**Adjusting the biaxial strain in the (001) plane to set the volume per atom of Si2GeSn (P-4m2)**

The search concerned Si2GeSn (P-4m2): at which biaxial strain in the (001) plane would its volume per atom be 24.27 Å³, within 0.06 Å³? It was carried out with PBEsol in Quantum ESPRESSO. No settings other than -2, -1, 0, +1 and +2 % could be used for the runs.

The search began at −2 %, where the value came out at 23.45 Å³. Because stretching a crystal usually gives it more volume, and the value up to this point was too low, −1 % was taken as the next setting. It yielded 23.74 Å³.

By a linear estimate through the last two points, the target lay at about +0.8 %. At +1 %, the nearest setting that could be used, the result was 24.31 Å³. The result was therefore close enough to the target of 24.27 Å³, and no further runs were made.